Which share of Br replaced by Cl brings the band gap of BiBr3 (single layer) to 3.822 eV, within 0.020 eV? Calculations with LAK, carried out in VASP 6.6.1, settle this. Runs are possible at 0, 16.7, 50, 83.3 and 100 % and at no other setting.

A first calculation at 50 % gives 3.672 eV. The value falls short of the target. To learn the direction, we try 0 %, which gives 3.484 eV. By a linear estimate, the target lies at about 90 %. The closest setting we can use is 83.3 %, which gives 3.825 eV. The result falls within the tolerance around the target. The search is complete after three runs.

All of these runs are collected in the following table. They appear in the order in which they were carried out.

| share replaced (%) | band gap (eV) |
|---|---|
| 50 | 3.672 |
| 0 | 3.484 |
| 83.3 | 3.825 |